Biaxial strain in its plane required for a given work function in TaSnS4 (single layer)

Calculations with PBEsol in GPAW locate the biaxial strain in its plane that brings the work function of TaSnS4 (single layer) to 5.57 eV, within 0.01 eV. Values exist only at 0, +1, +2 and +3 %, with no intermediate settings.

A first calculation at 0 % yields 5.51 eV. A value below the target at the outermost setting leaves settings on one side only. The next, +2 %, yields 5.63 eV. A straight line through the last two runs reaches the target at about +1.0 %, and the nearest available setting, +1 %, gives 5.57 eV. This is within the tolerance of the target, and the search ends.